This search looked for a crystal among 10 crystals of space group P3m1 that contain carbon whose band gap came to 2.43 eV within 0.05 eV, calculating each candidate in turn with HSE06@PBE in GPAW. Structural relaxation had been carried out earlier with a different method, LDA.

The mean atomic mass was already known for every candidate, as listed below.

```
candidate,mean atomic mass (u)
Si5GeC6,23.8
SiC,20.0
HfSiC2,57.6
HfSi7C8,29.4
HfC,95.3
Si7GeC8,22.8
Si5SnC6,27.6
ZrSi5C6,25.3
Si7SnC8,25.7
ZrSi7C8,24.0
```

Among crystals of space group P3m1 that contain carbon, a higher mean atomic mass had mostly gone with a smaller band gap in earlier results, and the candidates were chosen accordingly.

Calculation began with HfSi7C8, whose band gap came out at 1.92 eV. The result fell short of the target, and SiC, whose mean atomic mass was 20.0 u, was chosen for its lower mean atomic mass. It gave 2.97 eV. Following a straight line through the two latest results, the target lay at a mean atomic mass of about 24.8 u. ZrSi5C6, at 25.3 u, was the nearest of those left and gave 1.44 eV. A linear estimate from the last two results placed the target near a mean atomic mass of 21.9 u. The closest remaining candidate was Si7GeC8, at 22.8 u, which gave 2.43 eV. This was the crystal that had been looked for, and the search ended.